### Reaching a target lattice parameter c for Si3GeSnC3 (Pm) by varying the pressure

This section asks which pressure gives Si3GeSnC3 (Pm) a lattice parameter c of 5.742 Å, within 0.005 Å. Each run is an LDA calculation in VASP 6.6.1. Runs are only possible at the following settings: 0, 2.5, 5, 7.5 and 10 GPa.

A first calculation at 0 GPa yields 5.854 Å. It is well established that pressure usually shortens the lattice parameters. With the current value too high, the sensible next choice is 2.5 GPa, and it yields 5.823 Å. A linear estimate through the two most recent results points to about 9.0 GPa. At 10 GPa, the nearest setting available, we get 5.745 Å. This is close enough to the target of 5.742 Å, within the tolerance, and the search ends after three runs.